# Target change in volume per atom of H10C14SNO (P2_1/c) via control of pressure

The question is at which pressure the change in volume per atom of H10C14SNO (P2_1/c) equals -7.374 %, to within 0.300 %. It is answered by rVV10 calculations carried out in VASP. Runs are available only at the following settings: 0.5, 1, 1.5 and 2 GPa.

Starting at 2 GPa, the result is -8.852 %. First run: boundary setting, value too low. Consequently only one direction is open. The next run, with 1 GPa, returns -5.186 %. From a linear estimate the target lies at about 1.60 GPa. At 1.5 GPa, the nearest available setting, the value is -7.189 %. This meets the target within the tolerance, which concludes the search.